To find the share of Cs replaced by Rb giving Cs4Au7Sn2 (R-3m) a mean nearest-neighbour distance of 2.9924 Å (tolerance 0.0020 Å), a series of PET-OMat-S calculations was run in UPET. Settings other than 0, 25, 50, 75 and 100 % cannot be run.

A first calculation at 0 % yields 3.0143 Å. Run 1 was made at an extreme setting. Its result exceeds the target, which leaves the settings on one side as the only candidates. 25 % follows and yields 3.0030 Å. A straight line through the last two runs reaches the target at about 48 %. The nearest available setting is 50 %, which gives 2.9931 Å. The result is within the tolerance, so no further runs are needed. Total: three runs.